For TiSi2 (Fddd), the question is at which uniaxial strain along z the shortest interatomic distance reaches 2.525 Å, within 0.001 Å. Calculations with PBE in the unnamed plane-wave code answer it one run at a time. Only the following settings can be computed: -0.66, 0, +0.8 and +1.07 %.

The first run, at +0.8 %, gives 2.548 Å. It is known that stretching a crystal usually moves its atoms apart. Because the result obtained so far is too high, the next run uses −0.66 %, and it yields 2.524 Å. With this, the target of 2.525 Å is met within the tolerance, and no further runs are needed.